## Progress report: pressure and the lattice parameter c of Mo5SiB2 (I4/mcm)

This part concerns Mo5SiB2 (I4/mcm). Using PET-MAD-S 1.6 calculations in UPET, I search for the pressure at which its lattice parameter c is 11.1741 Å, give or take 0.0080 Å. I can only run calculations at the following settings: 0, 2.5, 5, 7.5 and 10 GPa.

My first calculation was at 2.5 GPa. The result is 11.1342 Å. The value so far was too low. Since pressure usually shortens the lattice parameters, I moved to 0 GPa, on the side this points to, and obtained 11.1784 Å. This result lies within the tolerance, and I ended the search at this point.